The target is a defect formation energy of 0.9 eV, within 0.2 eV, among 10 indium vacancies. Each candidate's defect formation energy is calculated in turn with LDA in VASP. The maximum shift of a host atom for each candidate, from earlier calculations:

\begin{tabular}{lrrr}
\hline
candidate & crystal structure & defect & max. shift of a host atom (Å) \\
\hline
GaInO3 & R3c & In vacancy, cell of 39 atoms & 0.2 \\
In5SbAs2P2 & R3m & In vacancy (site 5 of 5), cell of 29 atoms & 0.6 \\
AlGaIn4N6 & P3m1 & In vacancy (site 3 of 4), cell of 35 atoms & 0.2 \\
AlGaIn4As6 & Cm & In vacancy (site 2 of 4), cell of 35 atoms & 0.5 \\
AlIn6P7 & I-4m2 & In vacancy (site 2 of 3), cell of 27 atoms & 0.3 \\
ScAlInN3 & P3m1 & In vacancy, cell of 23 atoms & 0.1 \\
InN & wurtzite & In vacancy, cell of 35 atoms & 0.3 \\
LiInO & Cmmm & In vacancy, −0.8\% biaxial strain in the (110) plane, cell of 23 atoms & 0.9 \\
AlGaInAs3 & Pmm2 & In vacancy (site 1 of 2), cell of 23 atoms & 0.4 \\
AlInS3 & P6\_3/mmc & In vacancy, cell of 29 atoms & 0.2 \\
\hline
\end{tabular}

In earlier results for indium vacancies, the defect formation energy was mostly lower where the maximum shift of a host atom was larger. I took this as the guide for the search.

The search begins with the In vacancy in AlInS3, whose defect formation energy is 5.0 eV. Since the value is too high, the next choice is the In vacancy in In5SbAs2P2, whose maximum shift of a host atom is larger at 0.6 Å. The result is 1.6 eV. That is too high, so the next candidate has a larger maximum shift of a host atom: the In vacancy in LiInO, at 0.9 Å. It gives 0.9 eV. The result for the In vacancy in LiInO, 0.9 eV, meets the target of 0.9 eV. That took three runs.